At which strain along [001] under uniaxial stress does CaSiO3 (cubic perovskite) attain a volume per atom of 9.290 Å³ (tolerance 0.007 Å³)? This is addressed with PET-OMat-S calculations performed in UPET 0.3.1. Calculations are available only at the following settings: -4.5, -3, -1.5 and 0 %.

Starting at 0 %, the calculation returns 9.388 Å³. It is known that stretching a crystal usually gives it more volume. As the value so far is too high, the search moves to -1.5 %, which gives 9.337 Å³. From a straight line through the last two runs, the target lies at about -2.9 %. The run at -3 %, the closest available setting, gives 9.289 Å³. With this result inside the tolerance, the search concludes after three runs.